The goal is a crystal with a band gap of 4.86 eV, within 0.07 eV, from among 11 crystals that contain yttrium. Each candidate is computed separately using LDA in Quantum ESPRESSO. The mean nearest-neighbour distance of each candidate is known from earlier calculations and is listed below.

```
candidate	structure	mean nearest-neighbour distance (Å)
YScIn2N4	P2/m	2.28
YGa2InN4	P-42m	2.02
Y2Si2O7	C2/m	1.73
YSc2InN4	Pmm2	2.24
YInPd2	Heusler	2.87
YVAs4	Pmn2_1	2.61
YScGaN3	P3m1	2.22
YTaSe4	P2/c	2.55
YSi2	P6/mmm	2.56
YMg2	P6_3/mmc	3.19
YGe	Cmcm	2.77
```

For crystals that contain yttrium, earlier results indicate that the band gap is mostly smaller where the mean nearest-neighbour distance is larger. This serves as a guide.

The search starts with YGe, which gives 0.00 eV. This is too low, so a crystal with a smaller mean nearest-neighbour distance is next: Y2Si2O7, with 1.73 Å. It gives 4.83 eV. This is the crystal sought. The search ends after two runs.